At what biaxial strain in the (001) plane does the band gap of Sr2ZrHfO6 (I4/m) reach 5.442 eV, to within 0.008 eV? In this example we answer that question with HSE06 calculations in the unnamed code. These calculations start from crystal structures that had been relaxed with another method, namely PBEsol. Runs are possible at -0.8, 0, +0.8 and +1.6 %, and at no other settings in between or beyond these.

We begin at 0 %, which gives 5.496 eV.

Too high, then. One run alone does not show the direction, so we also run at +1.6 %, which gives 5.401 eV.

If we draw a straight line through the last two results, it meets the target at roughly +0.91 %. We therefore run at +0.8 %, the closest available setting, and get 5.446 eV.

This is within the tolerance, so the search ends here.